Selection by electronic permittivity among crystals that contain gallium

Which of 15 crystals that contain gallium has an electronic permittivity of 1.9, within 0.2? To answer this, the electronic permittivity is computed for each candidate in turn, with r2SCAN in the unnamed plane-wave code. These calculations used structures relaxed in advance with PBE. Earlier calculations give the following values of band gap for the candidates.

| candidate | band gap (eV) |
|---|---|
| KGaF4 (I-4m2) | 6.02 |
| GaP (wurtzite) | 1.65 |
| ScGa2N3 (P6_3mc) | 2.47 |
| Sc3AlGa2N6 (Cm) | 2.86 |
| YGa5N6 (P3m1) | 1.89 |
| GaN (wurtzite) | 2.12 |
| ScAlGaInN4 (Pm) | 2.30 |
| Al3GaIn2N6 (P1) | 2.28 |
| Ga3PN2 (Cmc2_1) | 2.05 |
| Ga2CdSe4 (I-4) | 1.80 |
| Sc3GaInN5 (Cm) | 1.86 |
| Ga2CdTe4 (I-4) | 1.48 |
| GaAlN2 (P3m1) | 2.88 |
| Ga2CdS4 (I-4) | 2.57 |
| Al3Ga2InN6 (P1) | 2.68 |

The choice was guided by a trend found in earlier results for crystals that contain gallium: where the band gap is larger, the electronic permittivity is mostly lower.

The first calculation, for GaP, yields an electronic permittivity of 9.3.

This result is too high, so a crystal with a larger band gap is taken next: GaAlN2, with 2.88 eV. It gives 4.8.

The result lies above the target, so KGaF4, whose band gap is larger at 6.02 eV, is calculated next. It yields 1.9.

This crystal is therefore the one sought.